**Crystals that contain gallium: screening for a target band gap**

This entry records a search among 16 crystals that contain gallium for one with a band gap of 3.7 eV, to within 0.2 eV. Candidates are calculated one after another using HSEsol in VASP 6.6.1. Prior to these calculations, all structures had been relaxed using PBEsol.

The mean atomic mass is already known for every candidate and is listed below.

| candidate | mean atomic mass (u) |
|---|---|
| GaP (zinc blende) | 50.35 |
| Al3Ga4P7 (R3m) | 41.19 |
| ScAlGa2N4 (P-42m) | 33.43 |
| Ga2PN (Pmn2_1) | 46.11 |
| GaIn2TlTe6 (P-6m2) | 126.93 |
| GaInP2 (Pmn2_1) | 61.62 |
| Sc2GaN3 (Immm) | 33.61 |
| Cr2GaCuSe6 (R3) | 71.11 |
| Ga2InSbP2 (P3m1) | 73.00 |
| ScAlGaN3 (I4mm) | 30.61 |
| ScGaO3 (R3c) | 32.54 |
| Sc2AlGaO6 (Cm) | 28.26 |
| Ga5As3P2 (R3m) | 63.53 |
| Ga2AsP (P3m1) | 61.34 |
| GaInS2 (Pmn2_1) | 62.17 |
| AlGa2InO6 (P-3m1) | 37.72 |

In earlier work on crystals that contain gallium, crystals with a higher mean atomic mass have mostly shown a smaller band gap. The next candidate is chosen with this in mind.

The search began with GaInP2. Its band gap came out as 1.7 eV. The value lies below the target. The next calculation was for Sc2GaN3, which has a lower mean atomic mass (33.61 u), and the result was 1.9 eV. The result falls short of the target. The next candidate is therefore Sc2AlGaO6, whose mean atomic mass is lower at 28.26 u. Its result was 5.6 eV. The value lies above the target. The next calculation was for ScAlGa2N4, which has a higher mean atomic mass (33.43 u), and the result was 3.8 eV. The result matches the target of 3.7 eV, so this is the crystal that was looked for. The search took four runs.